At what pressure does the change in volume per atom of ReW3Se8 (P-6m2) come to -6.53 %, within 0.30 %? Calculations with PBE+D3(BJ) in the unnamed code answer this. Values exist only at 1.5, 3, 4.5 and 6 GPa, with no intermediate settings.

The first run, at 3 GPa, gives -4.93 %.
This is too high, and the direction is not yet known, so a second run is made at 6 GPa, giving -8.17 %.
A straight line through the last two runs reaches the target at about 4.5 GPa, and the nearest available setting, 4.5 GPa, gives -6.65 %.
As this lies within the tolerance, no further runs are needed. The search took three runs.